I looked for one of 12 crystals of space group R32 with a formation energy of -1.64 eV/atom within 0.10 eV/atom, calculating the candidates one by one with PBEsol in VASP.

The table below lists each candidate together with its mean atomic mass, known beforehand.

```
candidate  mean atomic mass (u)
CaCo2SnO6                 37.26
Ti3W3Sb2                 117.33
PtRu2                    132.41
BaHfBi2O6                 82.98
Na2SbNO6                  27.77
LaAl2PbO6                 49.61
NaLiNb2O6                 31.17
LaRu2SbO6                 55.88
LaDyAl2O6                 45.14
InAg5                    109.03
Nb3W5                    149.74
Sc3BiO6                   43.98
```

Past results for crystals of space group R32 show the mean atomic mass and formation energy rising together for the most part, with a higher mean atomic mass generally meaning a higher formation energy. That shaped the order of the search.

First up was InAg5, at -0.05 eV/atom. Since the result is above the target, I picked LaRu2SbO6, whose mean atomic mass is lower, at 55.88 u. It came out at -1.58 eV/atom. This crystal fits the target, so no further candidates needed checking.